At which volume per atom does the pressure of IrS (rock salt) reach 1.2 GPa, within 1.0 GPa? Calculations with r2SCAN in the unnamed code answer this. Calculations are available only at the following settings: 14.3, 14.838, 15.099, 15.194 and 15.939 Å³.

A first calculation at 14.3 Å³ yields 9.0 GPa. The value so far is too high. Since a smaller volume means a higher pressure, the next run moves to 15.099 Å³, which gives -2.6 GPa. The linear estimate from the last two runs is about 14.837 Å³. We take 14.838 Å³, the nearest setting available, and obtain 0.8 GPa. The search is complete, since the result now meets the target of 1.2 GPa within the tolerance. It used three runs.

All runs from this section are collected in the following table in the order they were carried out.

```json
[
  {"volume per atom (Å³)": 14.3, "pressure (GPa)": 9.0},
  {"volume per atom (Å³)": 15.099, "pressure (GPa)": -2.6},
  {"volume per atom (Å³)": 14.838, "pressure (GPa)": 0.8}
]
```